For HfTiSi2 (Pmc2_1), we look for the strain along [010] under uniaxial stress that gives a mean nearest-neighbour distance of 2.4921 Å within 0.0020 Å, using MACE-MPA-0 calculations in MACE. The setup permits runs at -3, -2, -1 and 0 %. No intermediate or further settings enter the calculation.

We start at 0 % and obtain 2.5122 Å. The current value is too high. Since stretching a crystal usually moves its atoms apart, the search moves to −2 %, which gives 2.4910 Å. We accept −2 %, which gives 2.4910 Å and thus meets the target after two runs. We interpolate between the runs and find 2.4921 Å at about −1.90 %.